The strain along [001] under uniaxial stress required for a given density of HfC (rock salt)

This entry determines the strain along [001] under uniaxial stress at which HfC (rock salt) attains a density of 13.213 g/cm³, within a tolerance of 0.030 g/cm³. The calculations use PET-OMAD-S and were run in UPET 0.3.1. Only the settings -3, -1.5, 0, +1.5 and +3 % are accessible to calculation.

The first run, at 0 %, gives 12.914 g/cm³. The value obtained so far is too low. Since stretching a crystal usually lowers its density, the next run is made at -1.5 %, which gives 13.055 g/cm³. On a linear estimate from the preceding two runs, the target should be met near -3.2 %. The next run is at -3 %, the nearest setting available, and gives 13.199 g/cm³. This value lies within the tolerance, so no further runs are needed.